Among 11 crystals that contain tantalum, one with a formation energy within 0.050 eV/atom of -1.308 eV/atom is sought. Calculations with r2SCAN in VASP 6.6.1 are run for one candidate at a time. Earlier calculations give the mean nearest-neighbour distance for every candidate, as listed here.

| candidate | structure | mean nearest-neighbour distance (Å) |
|---|---|---|
| Ta2Nb4AsP5 | Cm | 2.54 |
| Ta4VN5 | P-6m2 | 2.19 |
| ZrTaNbN3 | Imm2 | 2.20 |
| ZrTa7Si8 | Pmmm | 2.60 |
| ZrTaNb2N4 | P4mm | 2.22 |
| TiTa2NbSi4 | Pmm2 | 2.61 |
| HfTa5Ge3C3 | P3m1 | 2.24 |
| TaW3Si8 | P2/m | 2.62 |
| Ta2W2Mo3 | C2/m | 2.75 |
| TiTaNb2Ir8 | R3m | 2.64 |
| Ta2CuAgS6 | Cmmm | 2.46 |

Among crystals that contain tantalum, a larger mean nearest-neighbour distance has mostly gone with a higher formation energy in earlier results, and the search uses this as a guide.

First in line is TiTa2NbSi4, with a formation energy of -0.331 eV/atom.

Too high. The search turns to ZrTaNb2N4, whose mean nearest-neighbour distance of 2.22 Å is smaller, and finds -1.332 eV/atom.

This crystal is the one that was looked for, found after two runs.